Search across crystals of space group Amm2 for a given effective electron mass

The aim is to find, among 16 crystals of space group Amm2, one with an effective electron mass of 0.16 mₑ within 0.03 mₑ. Candidates are calculated one by one using PBEsol in GPAW.

For reference, the table below lists the minimum direct gap of every candidate, taken from earlier calculations.

```
candidate     minimum direct gap (eV)
NaLaHf2O6                       3.849
HfTiPb2S6                       0.959
Zn2Cd2Te2SeS                    0.453
HfPbO3                          2.756
BaHf2PbO6                       3.850
Mg2Pb4TeSe4S                    0.531
CsPbBr3                         1.585
MgCd3Se2S2                      1.069
BaSi2PbO6                       3.304
KSn2BiO6                        2.176
TaPb2PO6                        1.738
In2BrCl                         1.034
Sr2ScNbO6                       1.667
Ge2Pb4TeSe4S                    0.481
In4AsP3                         0.300
KYHf2S6                         1.227
```

Among crystals of space group Amm2, a larger minimum direct gap has mostly gone with a larger effective electron mass in earlier results. The search uses this to decide which candidate to try.

First, CsPbBr3 is calculated, giving 0.21 mₑ. Since the value is too high, KYHf2S6 is tried next because of its smaller minimum direct gap of 1.227 eV. Its result is 0.47 mₑ. The result for KYHf2S6 moved away from the target, contrary to the rule of thumb, so the minimum direct gap does not determine the outcome on its own. The search continues. As the value exceeds the target, a crystal with a smaller minimum direct gap is chosen next. This is In4AsP3, at 0.300 eV, and the result is 0.03 mₑ. From the last two results, a linear estimate places the target at about 0.574 eV in minimum direct gap. Among those left, Mg2Pb4TeSe4S is nearest, with 0.531 eV, and returns 0.17 mₑ. As this falls within the tolerance, the search ends with this crystal after four runs.